Which crystal, of 12 crystals that contain sodium, reaches a formation energy of -0.373 eV/atom, within 0.090 eV/atom? Candidates are calculated singly with PBEsol in VASP. From earlier calculations, the volume per atom is known for every candidate:

```
candidate,structure,volume per atom (Å³)
Na2CdGeO4,Pmm2,11.583
NaSi,rock salt,24.122
Na3InF6,P2_1/c,13.569
Na2LiF6,P321,11.398
NaMgHBr2,P2/m,20.782
KNa4LiSb2,R-3m,29.640
NaV2O5,Pmmn,12.234
NaLaZr2O6,Cm,13.899
Na4ZrSnSe6,P1,24.453
NaLiTe,P4/nmm,24.470
Na2Li2TeO,R-3m,20.220
Na2ZnGeO4,Pmm2,10.523
```

In earlier results for crystals that contain sodium, volume per atom and formation energy mostly rise together. A candidate with a larger volume per atom is therefore expected to have a higher formation energy.

First: Na4ZrSnSe6. Result: -0.981 eV/atom.

That is too low, so the next candidate has a larger volume per atom: KNa4LiSb2, at 29.640 Å³. It gives -0.410 eV/atom.

This crystal meets the target of -0.373 eV/atom, and the search ends after two runs.